Which of 14 crystals that contain nitrogen has a minimum direct gap of 4.46 eV, within 0.20 eV? We answer this by calculating candidates one by one with G0W0@PBEsol in VASP. These calculations start from structures previously relaxed with PBE.

The following table gives the known mean atomic mass for every candidate.

| candidate | structure | mean atomic mass (u) |
|---|---|---|
| HfSi2GeN4O2 | P1 | 40 |
| Al3BN4 | Pm | 18 |
| GaAlN2 | R3m | 31 |
| AlGaBN3 | P3m1 | 25 |
| YScGaN3 | P3m1 | 41 |
| YSc2InN4 | P4mm | 44 |
| YIn2N3 | Immm | 60 |
| ScInN2 | Cm | 47 |
| Mg4ZrN4 | P-43m | 27 |
| ZrHfSi2N4O2 | P1 | 41 |
| ScAlN2 | C2/m | 25 |
| Y2Sc3AlN6 | C2/m | 35 |
| ScInN2 | P-4m2 | 47 |
| ScGaN2 | P3m1 | 36 |

Since earlier results for crystals that contain nitrogen show that a higher mean atomic mass mostly goes with a smaller minimum direct gap, this trend serves as a guide in the search. We begin with Al3BN4, which gives 5.78 eV. Since the result is too high, we move to GaAlN2, whose mean atomic mass of 31 u is higher. Its result is 3.87 eV. Following a straight line through the previous two results leads to a mean atomic mass of about 27 u, so the next candidate is Mg4ZrN4, at 27 u. It gives 3.71 eV. The result for Mg4ZrN4 moved away from the target, against the rule of thumb, so the mean atomic mass is evidently not all that matters. Since the result is too low, we move to AlGaBN3, whose mean atomic mass of 25 u is lower. Its result is 4.57 eV. This crystal is the one we were looking for, found after four runs.